For Nb3WO8 (Immm), we search for the pressure that brings the lattice parameter a to 5.6211 Å within 0.0070 Å. Each run is a PBEsol calculation in VASP 6.6.1. The choice is limited to 0, 5, 10 and 20 GPa. Runs at other settings are not possible.

A first run at 0 GPa yields 5.6597 Å. The result so far is too high, and pressure usually shortens the lattice parameters. On that basis the search continues with 10 GPa, which returns 5.5820 Å. A linear estimate from the last two runs puts the target near 5.0 GPa. We run at 5 GPa, the closest setting available, and get 5.6192 Å. This is within the tolerance, so the search ends here.